Which biaxial strain in the (001) plane gives ZrHf3Se2S6 (Pm) a volume per atom of 23.845 Å³, within 0.080 Å³? Runs with PBE+D3(BJ) in VASP 6.6.1 settle it. Calculations can be done at 0, +1.5, +3 and +4.5 % and at no other setting.

The search starts at 0 %, with a result of 22.280 Å³. +1.5 % comes next, because stretching a crystal usually gives it more volume and the value so far is too low. It gives 22.812 Å³.

A straight line through the two latest runs points to about +4.4 %. The run at +4.5 %, closest to it, gives 23.837 Å³. This meets the target of 23.845 Å³ within the tolerance, and the search ends after three runs.

The runs, in the order in which they were carried out, are as follows.

```
strain (%)  volume per atom (Å³)
0                         22.280
1.5                       22.812
4.5                       23.837
```